### Control of the band gap of Zn4Cd4Te5Se3 (Pm) by the share of Zn replaced by Mg

For Zn4Cd4Te5Se3 (Pm), the share of Zn replaced by Mg is sought at which the band gap comes to 1.31 eV within 0.03 eV. The runs use HSE06@PBE in GPAW. The crystal structures were relaxed with r2SCAN beforehand. Calculations are available only at the following settings: 0, 25, 50, 75 and 100 %.

A first run is made at 100 %. It gives 1.85 eV. A value that is too high at an extreme setting leaves one direction open. The search moves to 50 %, which gives 1.44 eV. The last two runs, joined by a straight line, meet the target at about 34 %. The run at 25 %, the nearest available, gives 1.41 eV. The change was in the right direction but too small. Going on to 0 % gives 1.31 eV. This is within the tolerance, which ends the search after four runs.

The table lists each of these runs in sequence.

| share replaced (%) | band gap (eV) |
|---|---|
| 100 | 1.85 |
| 50 | 1.44 |
| 25 | 1.41 |
| 0 | 1.31 |